Matching a wanted longitudinal speed of sound within a set of crystals that contain tantalum

This search looks among 9 crystals that contain tantalum for one with a longitudinal speed of sound of 6.0 km/s, within 0.1 km/s. Candidates are calculated one by one with PET-OMAD-S in UPET 0.3.1. For each candidate, earlier calculations provide the mean nearest-neighbour distance. These values are given in the table.

```
candidate	mean nearest-neighbour distance (Å)
TaVWC3 (P3m1)	2.136
TiTa2MoSi4 (Pmm2)	2.599
Ta10NbV (C2/m)	2.771
TaNbP2 (Pc)	2.512
TaNi3 (I4/mmm)	2.538
TaVB4 (Immm)	1.946
Ta2GeC (Immm)	2.259
TaNbMo2 (Heusler)	2.767
TaNbNi2 (P4/mmm)	2.676
```

We choose candidates using a trend in earlier results for crystals that contain tantalum. In these, the longitudinal speed of sound is mostly lower when the mean nearest-neighbour distance is larger.

First, TaNbNi2 is calculated. The result is 4.9 km/s.

Since the value is too low, we move to a smaller mean nearest-neighbour distance. The candidate is TaNbP2 (2.512 Å), which gives 6.0 km/s.

This crystal is the one we looked for. The search ends here.